The target is a distance to the site's neighbours of 2.3735 Å for Ga2InP3 (Cm), within 0.0010 Å. We calculate with PBEsol in VASP to locate the share of Ga replaced by Zn that gives it. Runs are available at 0, 8.33, 12.5 and 25 % and at no other setting.

A first calculation at 12.5 % gives 2.3529 Å.

The result is too low. One point does not fix the direction, so we test 8.33 %, which yields 2.3570 Å.

Still short of the target, we push on in the same direction to 0 %, which gives 2.3738 Å.

That meets the target of 2.3735 Å within the tolerance, and the search stops after three runs.

The following table records all runs of this study in the sequence in which we perform them.

| share replaced (%) | mean distance to neighbours (Å) |
|---|---|
| 12.5 | 2.3529 |
| 8.33 | 2.3570 |
| 0 | 2.3738 |